We want the mean nearest-neighbour distance of Ca3SnO (Pm-3m) to come to 2.606 Å, give or take 0.002 Å, and we look for the biaxial strain in the (001) plane that does this. Each run is a PBE calculation in Quantum ESPRESSO 7.5. The available settings are -1.5, -0.75, 0, +0.75 and +1.5 %, and no others can be used for a run.

We start at +0.75 % and obtain 2.624 Å. At this point the value is too high. Recall that stretching a crystal usually moves its atoms apart. Following this, we move to -0.75 %, which gives 2.606 Å. This is close enough to 2.606 Å, so the search is complete after two runs.